At what strain along [010] under uniaxial stress is the band gap of GeSnO4 (Cmmm) equal to 0.510 eV, within 0.006 eV? We answer with WC runs in ABINIT 10.8.3. Structures: relaxed with PBE before the calculations reported here. The search is restricted to -1.5, -0.75, 0, +0.75 and +1.5 %, since no other settings can be run.

Run 1, at -1.5 %, gives 0.607 eV. Since the first run sat at the end of the range and came out too high, the search can move in one direction only. Step: -0.75 %, giving 0.574 eV. A linear estimate gives about +0.70 %. The nearest setting that can be run is +0.75 %. It gives 0.512 eV. Close enough to 0.510 eV, within the tolerance. Done.